At which pressure does the mean nearest-neighbour distance of HfC (zinc blende) reach 2.1530 Å, within 0.0030 Å? We answer this with calculations using PBEsol in VASP 6.6.1. Runs can be done at 0, 4, 8 and 12 GPa, and at no other setting.

Run 1 is at 4 GPa and gives 2.1460 Å.

At this point the result is too low. It is known that pressure usually brings the atoms closer together. Applying this, the next setting is 0 GPa, and the run gives 2.1626 Å.

The search ends without a match. The target of 2.1530 Å lies between the results for the neighbouring settings 0 GPa and 4 GPa, but neither result is within the tolerance. The closer of the two is 4 GPa, with 2.1460 Å. A straight line between the two results reaches the target at about 2.3 GPa.